Looking through aluminium-doped crystals that contain tin to match a required substitution energy

This search looked for a crystal among 11 aluminium-doped crystals that contain tin with a substitution energy of 0.5 eV, within 0.1 eV. The substitution energy was computed one candidate at a time, with PET-OMat-S in UPET. Earlier calculations had given the change in volume per atom for each candidate, as shown in the following table.

| candidate | crystal structure | defect | change in volume (%) |
|---|---|---|---|
| Zr2SiSnO8 | I-4m2 | Al-doped, cell of 48 atoms | 0.755 |
| Si2Sn | P3m1 | Al-doped, cell of 48 atoms | 0.566 |
| NaAgSn | P6_3/mmc | Al-doped, cell of 36 atoms | -1.028 |
| Si5Sn | P-3m1 | Al-doped, cell of 36 atoms | 0.353 |
| Ge7Sn | P3m1 | Al-doped, cell of 32 atoms | -1.673 |
| Ge3Sn2 | Cm | Al-doped, cell of 30 atoms | -0.025 |
| SnP | rock salt | Al-doped, cell of 32 atoms | -1.612 |
| Mg2SiSnN4 | I-4 | Al-doped, cell of 32 atoms | -1.928 |
| Sn3N4 | P6_3/m | Al-doped, cell of 28 atoms | -2.396 |
| MgZnGeSnO6 | R3 | Al-doped, cell of 40 atoms | -1.927 |
| MgZnSn2O6 | R3 | Al-doped, cell of 40 atoms | -1.681 |

Among aluminium-doped crystals that contain tin, a larger change in volume per atom had mostly come with a higher substitution energy in earlier results, so this trend was followed when picking candidates.

The first candidate was Al-doped Sn3N4, with a calculated substitution energy of -2.0 eV. To bring the value up, a candidate with a larger change in volume per atom was needed. The choice was Al-doped Ge3Sn2, at -0.025 %, and its result was 0.2 eV. A straight line through the last two results put the target at a change in volume per atom of about 0.298 %. Of the remaining candidates, Al-doped Si5Sn came closest, with 0.353 %, and it gave 0.4 eV. This was the crystal that was being looked for, so the search ended.